We want to find the thickness of a film with (110) faces at which RbKAu2 (Heusler) has a minimum direct gap of 1.48 eV, give or take 0.03 eV. To do so, we run calculations with r2SCAN+rVV10 in VASP. These calculations start from structures that had already been relaxed, using PBE rather than the method applied here. The calculations can only be carried out at a fixed set of settings, namely 5.8, 8.7, 11.6 and 14.5 Å.

The search opens at 8.7 Å, with a result of 1.27 eV.

The value is below the target, but from one run we cannot yet tell which way the setting should change. A second run at 5.8 Å gives 1.47 eV.

This result is within the tolerance, which brings the search to an end.